# Searching over the share of Sb replaced by As for a wanted Young's modulus of GaSb (zinc blende)

For GaSb (zinc blende), we want to find the share of Sb replaced by As at which the Young's modulus comes to 99.0 GPa, within 1.0 GPa. We answer this with calculations using PBE in VASP. The settings available to us are limited to 0, 25, 50, 75 and 100 %, so the search has to stay within these values.

Our first calculation is at 75 %, and the result is 87.6 GPa.
We are too low so far. A single run does not show which way to go, so a second run at 25 % is needed. It gives 76.2 GPa.
The last step went the wrong way, so the next run is at 100 %, on the other side. It gives 98.5 GPa.
Because this is within the tolerance, the search is finished after three runs.